## A crystal with the wanted maximum zone-centre phonon frequency without LO shift among crystals of two elements

Which of the 11 crystals of two elements has a maximum zone-centre phonon frequency without LO shift of 344 cm⁻¹, give or take 20 cm⁻¹? I checked one candidate at a time with PBE+D3(BJ) calculations in SIESTA.

From calculations done before, the mean nearest-neighbour distance of each candidate is as follows:

```
candidate,structure,mean nearest-neighbour distance (Å)
SbBr3,C2/m,2.8469
Li3Bi,Fm-3m,2.8411
CuCl,wurtzite,2.3068
CdTe,zinc blende,2.8101
SiS2,P6_222,2.1591
SiO2,P6_222,1.6274
ZnS,wurtzite,2.3441
GaAs,zinc blende,2.4778
CdS,wurtzite,2.5414
NaF,rock salt,2.3232
InTe,P6_3/mmc,2.8388
```

Earlier results for crystals of two elements show that those with a larger mean nearest-neighbour distance mostly have a lower maximum zone-centre phonon frequency without LO shift, so I used that to guide the choice.

The first candidate was SiS2, and its maximum zone-centre phonon frequency without LO shift came out as 579 cm⁻¹.

To bring the value down, I chose GaAs, with a larger mean nearest-neighbour distance of 2.4778 Å, and it gave 269 cm⁻¹.

Going by a straight line through the last two results, a mean nearest-neighbour distance of about 2.4007 Å should hit the target. That made ZnS, with 2.3441 Å, the next choice, and it gave 339 cm⁻¹.

Since this is within the tolerance, this crystal is the answer, found after three runs.